Target strain normal to the plane for Cr2O3 (R-3c): search over biaxial strain in the (10-10) plane

At which biaxial strain in the (10-10) plane does the strain normal to the plane of Cr2O3 (R-3c) come to 2.0 %, within 0.2 %? Calculations with MACE-MPA-0 in MACE 0.3.16 are used to answer this. Runs can be performed at -2, -1, +1 and +2 %, and at no other setting.

Run 1 is made at +1 % and gives -0.9 %. It is known that a crystal that is stretched in a plane usually gets thinner across it. As the value was too low, the search moved to -1 %, and the result was 0.9 %. The linear estimate from the last two runs is about -2.2 %. The run is made at -2 %, the nearest available setting, and gives 1.9 %. This is within the tolerance, and the search was stopped after three runs.